Out of 14 crystals that contain tantalum, the search looks for one with a formation energy of -0.85 eV/atom ± 0.06 eV/atom. Each candidate is calculated in turn with PBEsol in the unnamed code. Each candidate's mean nearest-neighbour distance has already been calculated. The values are given in the table below.

| candidate | structure | mean nearest-neighbour distance (Å) |
|---|---|---|
| KNaTa2S6 | P4/mmm | 2.5925 |
| Ta2SiC | Pmc2_1 | 2.2263 |
| ZrTaNb2N4 | P-6m2 | 2.1926 |
| TaPt4 | I4/m | 2.7609 |
| Ta2RuN3 | P-62m | 2.0523 |
| TiTaSi2 | P-6m2 | 2.6472 |
| Ta2NbVO8 | Imm2 | 1.9905 |
| Ta3VCN3 | P3m1 | 2.1682 |
| Ta3Cu2 | I4/mmm | 2.6620 |
| Ta2NbMo3 | P4/mmm | 2.7653 |
| TaNbPb2S4 | P-6m2 | 2.5606 |
| TaNbRu3W | P4mm | 2.6805 |
| Ta2CrC3 | C2/m | 2.1224 |
| TaCu2 | Immm | 2.5862 |

Among crystals that contain tantalum, a larger mean nearest-neighbour distance has mostly gone with a higher formation energy in earlier results, and the search uses this as a guide.

Calculated first, Ta2SiC has a formation energy of -0.21 eV/atom. As the result exceeds the target, the next candidate should have a smaller mean nearest-neighbour distance. Ta2RuN3, with 2.0523 Å, yields -0.86 eV/atom. As the result falls within the tolerance, this crystal is the one the search was for.